Search over pressure for a wanted band gap of AlBN2 (P-6m2)

Using GPAW with HSE06@PBE, the search determines the pressure at which the band gap of AlBN2 (P-6m2) equals 3.542 eV, within a tolerance of 0.030 eV. Before these calculations, the crystal structures had been relaxed with a different method, PBE+D3(BJ). The available settings are 0, 2, 4 and 8 GPa, and runs at any other setting are not possible.

At 0 GPa, the starting point, the result is 3.779 eV. With the starting setting at the edge of what is available and its result above the target, the search can only proceed in one direction. It moves to 4 GPa, where the calculation returns 3.370 eV.

A straight line through the last two runs reaches the target at about 2.3 GPa. The nearest available setting is 2 GPa, which gives 3.540 eV. The value is close enough to the target, and the workflow ends the search at this point.

The table below lists every run described above, in the order in which it was made.

```
pressure (GPa),band gap (eV)
0,3.779
4,3.370
2,3.540
```